Matching a desired minimum optical phonon frequency within a set of crystals that contain indium

Which of 11 crystals that contain indium reaches a minimum optical phonon frequency of 72.78 cm⁻¹, within 5.00 cm⁻¹? To answer this, I computed the minimum optical phonon frequency of one candidate at a time with WC in Quantum ESPRESSO. From earlier calculations, I compiled the volume per atom of all candidates, as listed below.

| candidate | structure | volume per atom (Å³) |
|---|---|---|
| GaInN2 | P3m1 | 13.4 |
| Sc3InN4 | Pm-3m | 11.6 |
| InAlSb2 | P-4m2 | 31.7 |
| AlInAs2 | P-4m2 | 25.2 |
| InSb | wurtzite | 34.5 |
| AlInBiAs | R3m | 29.9 |
| KGaIn2 | F-43m | 25.5 |
| InAs | wurtzite | 28.3 |
| InN | wurtzite | 15.5 |
| ZnIn2 | fluorite | 23.0 |
| ScInN2 | P4/mmm | 12.0 |

I chose candidates using a trend seen in earlier results for crystals that contain indium: those with a larger volume per atom mostly have a lower minimum optical phonon frequency.

I started the search with ZnIn2, whose minimum optical phonon frequency came out as 102.77 cm⁻¹. Since the result is above the target, the next candidate was InAs, with a larger volume per atom of 28.3 Å³. This gave 37.49 cm⁻¹. A linear estimate from the last two results places the target near a volume per atom of 25.4 Å³. The nearest remaining candidate is KGaIn2, with 25.5 Å³, which gave 72.05 cm⁻¹. This matches the target of 72.78 cm⁻¹ within the tolerance, so the search ended here after three runs.